Which of 9 crystals of three elements has a band gap of 1.2 eV, within 0.1 eV? Band gap is calculated one candidate at a time with mBJ in VASP. Before these runs, each structure was relaxed with PBE.

Mean atomic mass, already known, for each candidate:

<table>
<tr><th>candidate</th><th>mean atomic mass (u)</th></tr>
<tr><td>SiGe3O8 (Cmmm)</td><td>31.16</td></tr>
<tr><td>ScInO3 (R3c)</td><td>41.55</td></tr>
<tr><td>GaIn5N6 (P3m1)</td><td>60.66</td></tr>
<tr><td>Zr3TiSe8 (Amm2)</td><td>79.44</td></tr>
<tr><td>In2TeS (Ima2)</td><td>97.32</td></tr>
<tr><td>ZrHf3O8 (Cmmm)</td><td>62.89</td></tr>
<tr><td>ZnSnO3 (R-3)</td><td>46.42</td></tr>
<tr><td>PbAs2S4 (Pnma)</td><td>69.33</td></tr>
<tr><td>Ga3InO6 (R3)</td><td>42.00</td></tr>
</table>

In earlier results for crystals of three elements, the band gap is mostly smaller when the mean atomic mass is higher. This is used to pick candidates.

First candidate: Ga3InO6, band gap 3.9 eV.

This is too high, so a crystal with a higher mean atomic mass is taken next: PbAs2S4, whose mean atomic mass is 69.33 u. It gives 1.2 eV.

This is the crystal sought, found after two runs.